Problem: find the biaxial strain in the (0001) plane for which the strain normal to the plane of ScFeBi2O6 (R3) is 1.0 %, within 0.2 %. Method: calculations with PBEsol+U, carried out in SIESTA. Runs are possible at -2, -1, +1 and +2 % and at no other setting.

The first run, at +1 %, gives -0.9 %. The value so far is too low. Since a crystal that is stretched in a plane usually gets thinner across it, the next setting to try is -2 %, which gives 2.0 %. A straight line through the last two runs reaches the target at about -1.0 %. The nearest available setting is -1 %, which gives 1.0 %. That result is close enough to 1.0 %, and the search stops after three runs.